**Which pressure gives MgZnO2 (C2/m) the required band gap**

We search for the pressure that brings the band gap of MgZnO2 (C2/m) to 3.28 eV within 0.02 eV, using r2SCAN+D3(BJ)-ATM in the unnamed plane-wave code. The available runs cover 0, 2.5, 5, 7.5 and 10 GPa and no settings in between.

The first run, at 0 GPa, gives 3.01 eV. The first run takes the outermost setting and undershoots the target. With settings available on one side only, 2.5 GPa comes next and produces 3.09 eV. The linear estimate from the last two runs puts the target near 8.4 GPa. We run the closest setting, 7.5 GPa, and get 3.25 eV. The direction is right and the step too small. A run further on, at 10 GPa, yields 3.33 eV. This search ends without a qualifying setting. The neighbouring settings 7.5 GPa and 10 GPa bracket the target of 3.28 eV, and neither falls within the tolerance. The closest result belongs to 7.5 GPa, at 3.25 eV. Linear interpolation between the two results gives about 8.4 GPa for the target.